### Screening of crystals of space group P3m1 for a given maximum zone-centre phonon frequency without LO shift

The question is which of 12 crystals of space group P3m1 has a maximum zone-centre phonon frequency without LO shift of 318.08 cm⁻¹, within 20.00 cm⁻¹. The maximum zone-centre phonon frequency without LO shift is calculated for one candidate at a time with PBEsol in VASP. The following table gives, for each candidate, the bulk modulus taken from earlier calculations.

<table>
<tr><th>candidate</th><th>bulk modulus (GPa)</th></tr>
<tr><td>HfWB</td><td>202.34</td></tr>
<tr><td>MgZn5Se6</td><td>61.75</td></tr>
<tr><td>Si4SnC5</td><td>197.73</td></tr>
<tr><td>CdGeN2</td><td>130.22</td></tr>
<tr><td>MgHgTe2</td><td>38.74</td></tr>
<tr><td>Al2GaBi3</td><td>42.89</td></tr>
<tr><td>AlIn2Sb3</td><td>46.19</td></tr>
<tr><td>Ga2BP3</td><td>100.29</td></tr>
<tr><td>Al2CS</td><td>95.37</td></tr>
<tr><td>Mg3HgTe2S2</td><td>43.80</td></tr>
<tr><td>InSiCN</td><td>172.18</td></tr>
<tr><td>LiAlS2</td><td>43.32</td></tr>
</table>

Earlier results show a trend for crystals of space group P3m1: those with a higher bulk modulus mostly have a higher maximum zone-centre phonon frequency without LO shift. Candidates are chosen with this in mind. The search starts with Ga2BP3, for which the calculation gives 718.22 cm⁻¹. Because the result lies above the target, the choice falls on a crystal with a lower bulk modulus, namely Al2GaBi3 (42.89 GPa). The calculated value is 290.70 cm⁻¹. A linear estimate through the last two points indicates a bulk modulus of about 46.57 GPa for the target. The remaining candidate nearest to this is AlIn2Sb3, at 46.19 GPa, which gives 306.64 cm⁻¹. This lies within the tolerance, and the crystal is accordingly the one being looked for.